I looked for the biaxial strain in the (001) plane at which the minimum direct gap of RbBr (rock salt) reaches 6.20 eV, within 0.01 eV, by calculating it with PBE0 in Quantum ESPRESSO. All calculations used structures that had previously been relaxed with PBEsol. Only -1.6, -0.8, 0, +0.8 and +1.6 % can be used as settings.

The first run, at 0 %, gives 6.17 eV. The value is too low. Since one run alone does not indicate the direction, I tried +0.8 % next and obtained 6.13 eV. A straight line through the last two runs reaches the target at about -0.60 %. The nearest available setting is -0.8 %, which gives 6.20 eV. The value is within the tolerance, so the search was complete after three runs.

All runs discussed above are listed in the table that follows, from first to last.

| strain (%) | minimum direct gap (eV) |
|---|---|
| 0 | 6.17 |
| 0.8 | 6.13 |
| -0.8 | 6.20 |